Using r2SCAN in the unnamed plane-wave code, we calculate the minimum direct gap of 9 crystals of four elements one by one until a value of 4.4 eV, within 0.1 eV, is found.

The mean nearest-neighbour distance of each candidate is known from earlier calculations and is listed below.

```
candidate	mean nearest-neighbour distance (Å)
Ti2AlNi2P (R3m)	2.376
Zr2GeSnO8 (I-4)	1.922
CdHg2SeS2 (Cmc2_1)	2.570
Al3In2As2P3 (R3m)	2.432
AlGa2InSb4 (P3m1)	2.685
Al7Sb2As4P (R3m)	2.470
ScAl2GaN4 (Pm)	1.916
Ca2TiSnO6 (Fm-3m)	2.106
ScTaPb2O6 (I4/m)	2.133
```

Earlier results for crystals of four elements show that those with a larger mean nearest-neighbour distance mostly have a smaller minimum direct gap. This guides the choice of candidates.

The calculation begins with Al7Sb2As4P and yields 1.2 eV.

To raise the result, we select Zr2GeSnO8, with a smaller mean nearest-neighbour distance of 1.922 Å. Its value is 4.4 eV.

The search is thus complete after two runs, with this crystal as the result.